Identifying a crystal with a required minimum direct gap among crystals that contain aluminium

The aim of this search is to identify, among 9 crystals that contain aluminium, one whose minimum direct gap equals 1.208 eV to within 0.100 eV. Each candidate was calculated individually with VASP at the G0W0@PBE level. All calculations used structures that had been relaxed beforehand with PBEsol.

Known values of mean atomic mass for the candidates are collected in the table below.

| candidate | structure | mean atomic mass (u) |
|---|---|---|
| Al4SbAs2P | P-42m | 51.3 |
| La2AlGaO6 | P4/mmm | 47.1 |
| InAlN2 | Pmn2_1 | 42.5 |
| AlB2As3 | Imm2 | 45.6 |
| YAl2InN4 | P2/m | 39.2 |
| Al2InAs2P | P3m1 | 58.3 |
| Al2GaN3 | Immm | 27.6 |
| Al3Sb2As | P3m1 | 66.6 |
| AlBP2 | P3m1 | 24.9 |

Earlier results for crystals that contain aluminium show that those with a higher mean atomic mass mostly have a smaller minimum direct gap, and this trend was used to guide the choice of candidates.

We began with AlB2As3, obtaining a minimum direct gap of 1.367 eV. This is too high, so a crystal with a higher mean atomic mass was chosen next: La2AlGaO6, with a mean atomic mass of 47.1 u. It gives 4.885 eV. The calculation for La2AlGaO6 runs counter to the rule of thumb, indicating that factors other than the mean atomic mass also play a role. Since the result is too high, a candidate with a higher mean atomic mass was selected, namely Al2InAs2P (58.3 u), which gives 1.699 eV. As the result exceeds the target, we turned to Al3Sb2As, whose mean atomic mass is higher (66.6 u). The calculated value is 1.129 eV. This is the crystal sought, identified after four runs.